### GaN (wurtzite): the share of N replaced by P that gives a wanted Debye temperature

At which share of N replaced by P does the Debye temperature of GaN (wurtzite) reach 463.5 K, within 5.0 K? Calculations with PBEsol in the unnamed code answer this. We can run at 0, 16.7, 66.7, 83.3 and 100 % and at no other setting.

At 0 %, the starting value is 616.2 K. Since the first run was already at an end of the range and came out too high, all remaining settings lie on one side. 66.7 % is next and gives 474.1 K. The step helped but fell short. A run further on, at 83.3 %, gives 448.8 K. The search ends without a match. The target, 463.5 K, lies between the results for the neighbouring settings 66.7 % and 83.3 %, yet both miss it by more than the tolerance. 66.7 % comes closest, at 474.1 K. Linear interpolation puts the target near 74 %.